The goal is to find, among 8 crystals that contain tantalum, one with an effective electron mass of 1.57 mₑ to within 0.06 mₑ. We compute the effective electron mass candidate by candidate, using HSE06 in the unnamed code.

So we start from what earlier calculations give for the minimum direct gap of each candidate:

| candidate | structure | minimum direct gap (eV) |
|---|---|---|
| Lu2TaN3O | Immm | 1.21 |
| Sc2TaNbO8 | P2 | 5.37 |
| TaNbGa2O8 | P2 | 5.07 |
| LaTaO4 | Pbca | 4.14 |
| YTaO4 | P2/c | 6.17 |
| Ba2TaGaO6 | Fm-3m | 5.58 |
| Y2TaN3O | Immm | 1.21 |
| Sc2TaN3O | Immm | 1.13 |

Earlier results for crystals that contain tantalum show that those with a larger minimum direct gap mostly have a larger effective electron mass, so we use that to choose.

We start with Lu2TaN3O, whose effective electron mass comes out as 0.25 mₑ.

The result lies below the target. The next candidate therefore has a larger minimum direct gap, namely Sc2TaNbO8 at 5.37 eV, and gives 1.99 mₑ.

A straight line through the last two results puts the target at a minimum direct gap of about 4.37 eV. Of the candidates left, LaTaO4 is nearest, at 4.14 eV, and gives 0.54 mₑ.

Taking a straight line through the last two results, the target lands at a minimum direct gap near 5.01 eV, so we try TaNbGa2O8, at 5.07 eV, and get 1.01 mₑ.

So this is where the search ends up after four runs. From the results so far and the rule we used to steer it, the crystal we want should have a minimum direct gap between 5.07 eV and 5.37 eV, with 1.57 mₑ as the goal. None of the candidates we haven't tried yet falls inside that range. The closest result was for Sc2TaNbO8, at 1.99 mₑ.